Target band gap within crystals that contain cadmium

Using GLLB-SC in GPAW 26.7.0, candidates from 11 crystals that contain cadmium are calculated one after another until one has a band gap of 1.506 eV, within 0.080 eV. Structures were relaxed beforehand with r2SCAN.

The mean atomic mass of each candidate is already known:

```
candidate      structure  mean atomic mass (u)
Al2CdTe4             I-4                 96.68
Mg2ZnCdHg2Te6     Pmn2_1                116.10
Cd2TeSe               C2                107.85
Ga2CdSe4             I-4                 81.11
Cd2As3I             C2/c                 96.08
MgCdHg2Te4          Pmm2                131.04
Cd3TeSe2          Cmc2_1                103.80
Cd4Te3S            P-43m                108.06
ZnCd3Se4            P3m1                 89.81
CdPb3Te2Se2       P2_1/m                143.39
Sc4ZnCdO8          F-43m                 34.69
```

Earlier results for crystals that contain cadmium show that those with a higher mean atomic mass mostly have a smaller band gap. This guides the choice here.

For Mg2ZnCdHg2Te6, the first candidate, the result is 1.343 eV. Too low, so next is Cd4Te3S, with its lower mean atomic mass (108.06 u). It comes out at 1.277 eV. This runs against the rule of thumb: Cd4Te3S lands further from the target. Mean atomic mass is not the only factor. To bring the value up, Cd3TeSe2 follows, whose mean atomic mass of 103.80 u is lower. Result: 0.850 eV. The result for Cd3TeSe2 moved away from the target, against the rule of thumb. Mean atomic mass is not all that counts. The search goes on. To bring the value up, ZnCd3Se4 follows, whose mean atomic mass of 89.81 u is lower. Result: 1.461 eV. With this result the search is complete: this crystal meets 1.506 eV.